Calculations with HSE06 in the unnamed plane-wave code, made for one candidate at a time, are used to identify which of 12 crystals that contain gallium has an effective electron mass of 0.755 mₑ, within 0.010 mₑ. The geometries come from an earlier relaxation with r2SCAN.

Known from earlier calculations, the band gap of the candidates is as follows.

| candidate | band gap (eV) |
|---|---|
| AlGaSbP (P3m1) | 0.9 |
| AlGaSbAs (P3m1) | 0.4 |
| GaIn4As2P3 (Imm2) | 1.0 |
| AlGa2In2N5 (I-4m2) | 2.0 |
| GaB2P3 (P3m1) | 0.8 |
| AlGa2In2As5 (I-4m2) | 1.1 |
| GaAuSnS4 (I-4) | 1.9 |
| GaPSe2S2 (C2) | 2.8 |
| GaAgO2 (P3m1) | 2.0 |
| LiGaSnS4 (I-4) | 3.4 |
| Ba3Ga2O6 (I4/mmm) | 2.4 |
| AlGa2In2Sb5 (I-4m2) | 0.7 |

Earlier results for crystals that contain gallium show that those with a larger band gap mostly have a larger effective electron mass, and this guides the choice. As a starting point, AlGa2In2As5 is calculated, giving an effective electron mass of 0.063 mₑ. Since the result falls short of the target, the next candidate is GaPSe2S2, with a larger band gap of 2.8 eV. Its result is 0.760 mₑ. That crystal meets the target of 0.755 mₑ, and the search stops here.